For PbTiO3 (P4mm), the biaxial strain in the (001) plane is varied until the calculated minimum direct gap equals 3.353 eV within 0.020 eV. All runs use HSE06 in VASP 6.6.1. The calculations were performed on structures that had been relaxed beforehand with PBEsol. Only the following settings can be evaluated: 0, +0.8, +1.6 and +2.4 %.

An initial run is made at 0 % and gives 3.561 eV. With the first run at the limit of the range giving too high a value, the remaining settings all lie on one side of it. Of these, +1.6 % is taken next. The result is 3.188 eV.

Using a linear estimate from the last two runs, the target lies at about +0.89 %. The nearest available setting, +0.8 %, gives 3.345 eV. The result agrees with the target of 3.353 eV within the tolerance, so no further runs are needed.